We are looking for an elastic constant C12 of 135.52 GPa, within 4.00 GPa, among 13 crystals of space group P-3m1. The elastic constant C12 is calculated for one crystal at a time, with SevenNet-l3i5+D3(BJ) in SevenNet. For each candidate, the volume per atom is known from earlier calculations and is shown in the table.

```
candidate     volume per atom (Å³)
YScAl2O6                      11.1
CaMg2Bi2                      29.3
AlInCu2O4                     11.9
Sr5Ta2Nb2O15                  13.5
Zr2GeO6                       10.6
Mg3Bi2                        27.5
ScAlCu2O4                     11.3
ScGaCu2O4                     11.9
Na3LiS4                       19.4
ZrTiS4                        20.1
TiSnS4                        20.2
Ba5Ta2Nb2O15                  14.6
LuScAl2O6                     10.8
```

To choose the next candidate, we use a trend from earlier results for crystals of space group P-3m1: where the volume per atom is larger, the elastic constant C12 is mostly lower. First up is ScAlCu2O4, with a result of 85.93 GPa. Since the result is too low, Zr2GeO6 comes next. Its volume per atom of 10.6 Å³ is smaller. The calculation gives 191.75 GPa. That's above the target. Next is YScAl2O6, whose volume per atom is larger at 11.1 Å³, and it gives 133.42 GPa. So YScAl2O6 is our answer, with 133.42 GPa. We reached it in three runs.